The task was to determine at which pressure ZnIn2SnO6 (P-6m2) has a mean nearest-neighbour distance of 1.971 Å to within 0.002 Å. I answered it with LDA runs in CP2K 2026.2. My runs are restricted to a fixed set of settings, namely 0, 5, 10 and 15 GPa.

At 0 GPa, the first result was 2.021 Å. At this point the result is too high. I know that pressure usually brings the atoms closer together, so the next setting to try is 10 GPa. It gave 1.987 Å. A straight line through the last two runs reaches the target at about 14.7 GPa. The nearest available setting is 15 GPa, which gave 1.971 Å. The result lies within the tolerance of the target, so no further runs are needed.